## Search over strain along [1-100] under uniaxial stress for a prescribed band gap of Ge5SnN8 (R-3m)

Using SIESTA 5.4.2 with PBEsol, we determined which strain along [1-100] under uniaxial stress brings the band gap of Ge5SnN8 (R-3m) to 0.840 eV, allowing a deviation of 0.007 eV. The structures employed here were taken from earlier relaxations performed with PBE. Runs are available at -1, 0, +1 and +2 % and at no other settings.

At +1 %, the calculated value is 0.912 eV. The value is too high. A further run at -1 % was needed to determine the direction of the trend, and gives 0.990 eV. A straight line through the last two runs reaches the target at about +2.8 %. The nearest available setting is +2 %, which gives 0.841 eV. This lies within the tolerance, and the search ends here.